We wanted to find the strain along [1-100] under uniaxial stress at which the transverse strain of Ga2BiAs (P3m1) came to -0.530 %, within 0.050 %, and answered this with PBE calculations in GPAW. The available settings were -2, -1, +1 and +2 %, and no calculations were made between or beyond them.

We began at -2 % and obtained 0.503 %. The result so far was too high. Since a crystal that is stretched in one direction usually shrinks across it, the next run used +1 %, which gave -0.292 %. Treating the last two results as lying on a straight line gave an estimate of about +1.9 %, so the next run was made at +2 %, yielding -0.505 %. This fell within the tolerance, so the search was complete after three runs.

All runs from this exercise are collected in the following table in the order in which they were made.

| strain (%) | transverse strain (%) |
|---|---|
| -2 | 0.503 |
| 1 | -0.292 |
| 2 | -0.505 |